Here the task is to tune the strain along [100] under uniaxial stress until the mean nearest-neighbour distance of ZrTa3C4 (C2/m) is 2.2259 Å, within 0.0004 Å. The runs are done with PBEsol in VASP 6.6.1. The available runs cover -1.6, -0.8, 0, +0.8 and +1.6 %, and no other settings.

Starting at 0 %, we obtain 2.2240 Å. So far the value is too low. Since stretching a crystal usually moves its atoms apart, the next run uses +0.8 %, which gives 2.2261 Å.

The result is within the tolerance, and the search is finished after two runs. By interpolation, the setting for exactly 2.2259 Å is about +0.724 %.